We sought the pressure at which the density of ZrRuBi (P-62m) reaches 11.172 g/cm³, within 0.030 g/cm³. The density was calculated with PET-OMat-S in UPET 0.3.1. Only 0, 2, 4, 6 and 8 GPa are available as settings for the runs.

At 0 GPa, the result is 10.853 g/cm³. The current result is too low. Because pressure raises the density, the search moved to 4 GPa, which gave 11.156 g/cm³. The search stops here, since the result matches 11.172 g/cm³ within the tolerance.